### Hunting for a particular maximum atomic spin moment among crystals of space group Pnma

Among 11 crystals of space group Pnma, is there one whose maximum atomic spin moment comes to 6.94 μB, within 0.10 μB? The maximum atomic spin moment of each candidate is worked out in turn, using r2SCAN in the unnamed plane-wave code.

The volume per atom of every candidate is known from earlier calculations and is listed here.

```
candidate	volume per atom (Å³)
LiMnAsO4	11.547
CrHO2	8.138
Ni2GeO4F2	10.269
GdScO3	12.513
V2GeO4F2	11.285
LiFeAsO4	11.095
Cr2GeO4F2	10.954
NaMnPO4	11.816
CaRuO3	11.334
VO2	10.547
FeP	11.334
```

The choice is guided by what earlier results show for crystals of space group Pnma: those with a larger volume per atom mostly also have a larger maximum atomic spin moment.

We start with LiFeAsO4, which gives 3.41 μB. The last result is too low. Going to a larger volume per atom means GdScO3, with 12.513 Å³, and its result is 6.92 μB. That settles it: this is the crystal that meets the target of 6.94 μB.